Adjustment of biaxial strain in the (11-20) plane to a target volume per atom in InAlN2 (P3m1)

The question is at which biaxial strain in the (11-20) plane the volume per atom of InAlN2 (P3m1) reaches 13.251 Å³, within 0.030 Å³. It is answered by calculations with PET-OMat-S in UPET. At settings other than -2, -1, 0, +1 and +2 %, no runs could be done.

At -2 %, the first calculation yields 12.926 Å³. The current result is too low, and stretching a crystal usually gives it more volume. This fixes the side on which the next setting is chosen. At -1 % the calculation gives 13.080 Å³. A linear estimate from the last two results places the target near +0.1 %. The run is made at 0 %, the closest available setting, and yields 13.250 Å³. This result is close enough to the target of 13.251 Å³, so the search stops here, after three runs in total.

The runs described above are listed below in the order in which they were carried out.

```
strain (%)  volume per atom (Å³)
-2                        12.926
-1                        13.080
0                         13.250
```